The question addressed here is which pressure gives RuSn2 (I4/mcm) a density of states near the Fermi level of 0.666 states/eV per atom, to within 0.005 states/eV per atom. Runs are carried out with WC in FLEUR. Each structure had already been relaxed with r2SCAN, and these calculations were performed on the resulting geometries. Runs may be carried out at 0, 5, 10, 15 and 20 GPa, and at no other settings.

A first calculation at 10 GPa returns 0.603 states/eV per atom.

This is below the target, and a single run does not show which way to move, so a second run is made at 0 GPa. It gives 0.665 states/eV per atom. The target is reached to within tolerance, and the search ends.